### Finding the pressure at which Cs2SnCl6 (Fm-3m) reaches a target lattice thermal conductivity at 300 K

Calculations with PBEsol in VASP 6.6.1 are used to find the pressure at which the lattice thermal conductivity at 300 K of Cs2SnCl6 (Fm-3m) equals 1.08 W/(m K) to within 0.05 W/(m K). Only the settings 1.5, 3, 4.5 and 6 GPa were available for the runs.

With 1.5 GPa as the first setting, the result is 0.73 W/(m K).

Because the opening run already used the outermost setting and came out too low, the search could move in one direction only. The next run used 3 GPa, with the result 1.06 W/(m K).

Here the tolerance is met, and the search stops after two runs in total.